### Target formation energy in crystals that contain rhodium: candidate search

Search among 16 crystals that contain rhodium for a formation energy of -1.40 eV/atom, within 0.04 eV/atom. Method: r2SCAN in the unnamed plane-wave code, one candidate per run.

Candidates, with mean atomic mass as already known:

| candidate | structure | mean atomic mass (u) |
|---|---|---|
| AlCuRh2 | Pmm2 | 74.1 |
| Al4Co2RhRu | I4/mmm | 53.7 |
| AgRhRu2 | P3m1 | 103.2 |
| TaAlCoRh | P4mm | 92.4 |
| CuAgRhIr | P3m1 | 116.6 |
| PtRhMo2 | Pmm2 | 122.5 |
| Ta3Rh | Cu3Au type | 161.4 |
| NbAlCoRh | P4mm | 70.4 |
| NbAlRhMo | P4mm | 79.7 |
| PtRh3 | I4/mmm | 126.0 |
| AlRh7 | Fm-3m | 93.4 |
| Rh3Ru | Cu3Au type | 102.5 |
| NaLi2Rh3O6 | C2/m | 36.8 |
| Cu2Rh | Immm | 76.7 |
| LaRh3B2 | P6/mmm | 78.2 |
| Al2RhMo | P4/mmm | 63.2 |

Guide for the choice: in earlier results on crystals that contain rhodium, those with a higher mean atomic mass mostly had a higher formation energy.

First candidate: Rh3Ru. Its formation energy is 0.04 eV/atom. A candidate with a lower mean atomic mass should bring the value down. The next one is NaLi2Rh3O6, whose mean atomic mass is 36.8 u, and it gives -1.39 eV/atom. This is the crystal that was sought. The search ends.